The question for TiSi2 (Fddd) is which pressure puts its lattice parameter a at 4.6987 Å, allowing 0.0060 Å either way. We find out with PET-MAD-S 1.6 calculations in UPET. Only the settings 0, 3, 6 and 12 GPa were available for the calculations.

We start at 0 GPa, which gives 4.7645 Å. The value so far is too high. Since pressure usually shortens the lattice parameters, the next setting should lie on the side that corrects this, so we try 6 GPa, which gives 4.7000 Å. Since the result now agrees with the target within the tolerance, no further runs are needed.